### Finding the biaxial strain in the (001) plane that gives Al2Mo (P4/mmm) the wanted in-plane stress

The aim here is to find the biaxial strain in the (001) plane at which Al2Mo (P4/mmm) has an in-plane stress of -1.6 GPa, within 0.3 GPa. The calculations use PBE in SIESTA 5.4.2. We only have calculations at -1.5, -0.75, +0.75 and +1.5 %, so those are the settings to choose from.

Starting at +1.5 %, we get 2.6 GPa. The value so far is too high. Since more stretching needs more tensile stress, the next setting to try is -0.75 %, which gives -1.5 GPa. This lands within the tolerance around the target of -1.6 GPa, so no further runs are needed.